Among 11 crystals that contain niobium, one with an exciton binding energy of 0.54 eV is sought. The tolerance is 0.03 eV. Candidates are calculated one after another with HSE06+BSE in VASP 6.6.1. The crystal structures had been relaxed with HSE06 before these calculations. For each candidate, the energy of the first bright exciton is already known from previous calculations. The table collects these values.

\begin{tabular}{lrr}
\hline
candidate & structure & first bright exciton (eV) \\
\hline
Ca3Nb2O8 & C2/m & 4.93 \\
LiTaNbAgO6 & R3 & 3.43 \\
CaNbNO2 & P4mm & 2.86 \\
NbBiO4 & I4\_1/a & 4.01 \\
TaNbO5 & Cm & 3.81 \\
LiNbO3 & R3c & 4.62 \\
NbAlO4 & C2/m & 4.53 \\
NaNbO3 & P4mm & 3.51 \\
SrNbNO2 & P4mm & 3.10 \\
KNbO3 & P4mm & 3.40 \\
LiNbO3 & P4mm & 3.57 \\
\hline
\end{tabular}

For crystals that contain niobium, earlier results link energy of the first bright exciton and exciton binding energy. A higher value of one mostly comes with a higher value of the other. The choice of candidates follows this. The first run is for SrNbNO2. It gives 0.42 eV. Too low a value calls for a higher energy of the first bright exciton. The next candidate is KNbO3, at 3.40 eV. The result is 0.49 eV. A linear estimate from the last two results gives an energy of the first bright exciton of about 3.61 eV. The closest remaining candidate is LiNbO3 (P4mm), with 3.57 eV. Its result is 0.60 eV. The last two results define a straight line. It reaches the target at an energy of the first bright exciton of about 3.48 eV. NaNbO3 is nearest among those left, at 3.51 eV, and it gives 0.53 eV. The tolerance is met. The search ends after four runs.